**Which of the crystals that contain aluminium has the minimum direct gap we want**

Take 11 crystals that contain aluminium. We're looking for a minimum direct gap of 1.2 eV, to within 0.1 eV. We compute one candidate at a time, with SCAN in VASP. Here is what earlier calculations give for the mean nearest-neighbour distance of each candidate.

```
candidate  structure  mean nearest-neighbour distance (Å)
Al2BAsP2       I-4m2                                 2.23
YAlIn2O6          R3                                 2.00
GaAl3N4        P-4m2                                 1.90
SrTiAl2O6     P4/mmm                                 1.96
La2YAlO6        P3m1                                 2.19
Y2AlGaN4         I-4                                 2.01
YAlO3           P3m1                                 1.95
Al4Sb3As        Amm2                                 2.57
AlBN2            R3m                                 1.64
LuAlO3           R3m                                 1.92
ScAl2N3         P3m1                                 1.92
```

In crystals that contain aluminium, earlier results link the two the other way round. A larger mean nearest-neighbour distance mostly means a smaller minimum direct gap. We let that steer the choice.

Let's begin with LuAlO3. We get 4.5 eV. Too high. So next we want a larger mean nearest-neighbour distance. That's Al4Sb3As, at 2.57 Å. It gives 0.8 eV. Below target. Next is La2YAlO6, whose mean nearest-neighbour distance is smaller, at 2.19 Å. We get 3.4 eV. The value is too high, so we move to a larger mean nearest-neighbour distance. We take Al2BAsP2 (2.23 Å) and get 1.1 eV. That matches 1.2 eV. This is the one. It took four runs.